## The biaxial strain in the (001) plane needed for a given static permittivity of ZrO2 (I4_1/amd)

Here I looked for the biaxial strain in the (001) plane that gives ZrO2 (I4_1/amd) a static permittivity of 17.10, allowing a deviation of 0.30. All runs used PBEsol in VASP 6.6.1. One thing to be aware of is that the setting cannot be varied freely. Runs are possible at -1.5, 0, +1.5 and +3 % and at no other values.

A first run at −1.5 % gives 14.35. Starting at an extreme setting has a useful consequence here: the value was too low, so every remaining candidate lies on the same side. The next run used +1.5 % and returned 17.21. Since this is within the tolerance, the search is finished, with two runs in total.